This section looks for a crystal among 9 crystals of space group R3m whose minimum direct gap is 1.55 eV, give or take 0.04 eV. Candidates are calculated one by one with PBE0@PBE in GPAW. We used crystal structures relaxed earlier with r2SCAN. For guidance, the table below gives the known mean atomic mass of every candidate.

| candidate | mean atomic mass (u) |
|---|---|
| Al2SbAs | 62.66 |
| Al2SbP | 51.67 |
| MgHgTe2 | 120.02 |
| HfSiC2 | 57.65 |
| MgHgS2 | 72.25 |
| MgHgSe2 | 95.71 |
| GeTe | 100.11 |
| BeHgS2 | 68.43 |
| Lu3AsSe3 | 119.53 |

Among crystals of space group R3m, earlier results indicate that the mean atomic mass and the minimum direct gap tend to move in opposite directions. This is used to guide the choice. Starting with BeHgS2, the calculation gives 2.47 eV. Since the result is above the target, the next candidate should have a higher mean atomic mass. We pick MgHgTe2 (120.02 u), which gives 1.56 eV. This is the crystal we were looking for, so the search stops here.